Adjusting strain along [100] under uniaxial stress to obtain a given density of states at the Fermi level for TiTa (Cmmm)

Aim: the strain along [100] under uniaxial stress that brings the density of states at the Fermi level of TiTa (Cmmm) to 1.69 states/eV per atom, within 0.01 states/eV per atom. Method: PBEsol in CP2K. The set of settings I can compute is fixed to -2.4, -1.6, -0.8 and 0 %, and no other setting can be checked.

At 0 %, the first calculation yields 1.75 states/eV per atom. Because the starting setting was already at the edge of the range and its result was too high, the search can only move in one direction. I take -0.8 % and obtain 1.72 states/eV per atom.

I estimate the target at about -1.60 % with a straight line through the previous two runs. Running at -1.6 %, the nearest setting, I obtain 1.69 states/eV per atom. That meets the target of 1.69 states/eV per atom within the tolerance, and the search ends after three runs.